**Which of the crystals that contain magnesium has the wanted volume per atom**

Calculations in VASP with PBE give the volume per atom of one candidate at a time. The search covers 14 crystals that contain magnesium. The target is 17.27 Å³, within 0.70 Å³.

The mean atomic mass of each candidate is already known:

| candidate | structure | mean atomic mass (u) |
|---|---|---|
| MgGeSe2 | P4/mmm | 63.7 |
| Mg3TiCu4 | P4/mmm | 46.9 |
| La3MgTe2 | P6/mmm | 116.0 |
| Mg3CdSe4 | I-42m | 62.7 |
| MgMnSi2N4 | P2_1 | 23.9 |
| MgZn4O | P4mm | 50.3 |
| Mg3Be | Fm-3m | 20.5 |
| Mg2ZnTeS2 | P4/mmm | 51.0 |
| MgZn3Te4 | C2 | 91.4 |
| Mg2Si3N | P3m1 | 24.5 |
| MgSe | Pm-3m | 51.6 |
| Mg5ZrN2 | F-43m | 30.1 |
| Mg5Te | P6/mmm | 41.5 |
| MgSi2N2 | P-3m1 | 21.7 |

We can use a trend here. Earlier results for crystals that contain magnesium show that the volume per atom is mostly larger where the mean atomic mass is higher. This points to the next candidate. The first candidate is La3MgTe2. Its volume per atom comes out at 54.49 Å³. Above target, so the search turns to a lower mean atomic mass. MgSi2N2 has 21.7 u and gives 13.80 Å³. Linear estimate: mean atomic mass near 29.7 u. Of the remaining crystals, Mg5ZrN2 is closest (30.1 u). The calculation gives 22.38 Å³. By a straight line through the last two points, the target needs a mean atomic mass near 25.1 u. Mg2Si3N is closest, at 24.5 u, and gives 17.35 Å³. This is within the tolerance. It is the crystal we were looking for.